Which of 14 crystals of two elements reaches a minimum direct gap of 2.6 eV, within 0.1 eV? We answer by computing candidates in turn with revPBE in ABINIT 10.8.3. The crystal structures were relaxed beforehand with PBEsol. We list the candidates together with their known mean atomic masses.

| candidate | mean atomic mass (u) |
|---|---|
| SiC (R3m) | 20.05 |
| TiO2 (I4_1/amd) | 26.62 |
| TiO2 (P4_2/mnm) | 26.62 |
| GeC (wurtzite) | 42.32 |
| SiGe3 (P-4m2) | 61.49 |
| ZrO2 (fluorite) | 41.07 |
| SnO2 (P4_2/mnm) | 50.24 |
| SiO2 (rutile) | 20.03 |
| Nb2O5 (P2/m) | 37.97 |
| SnO2 (fluorite) | 50.24 |
| GeO2 (Fd-3m) | 34.88 |
| ZrO2 (P4_2/nmc) | 41.07 |
| SnO2 (Fd-3m) | 50.24 |
| Si2Ge (P3m1) | 42.93 |

Among crystals of two elements, those with a higher mean atomic mass mostly have a smaller minimum direct gap, according to earlier results. The search uses this trend. SiGe3 is calculated first. The result is 0.7 eV. The result undershoots. A lower mean atomic mass should help, so we take Si2Ge (42.93 u). It returns 1.2 eV. This falls short of the target. The next candidate has a lower mean atomic mass. We choose TiO2 (I4_1/amd), with 26.62 u, which yields 2.5 eV. With this result inside the tolerance, the search identifies this crystal and stops.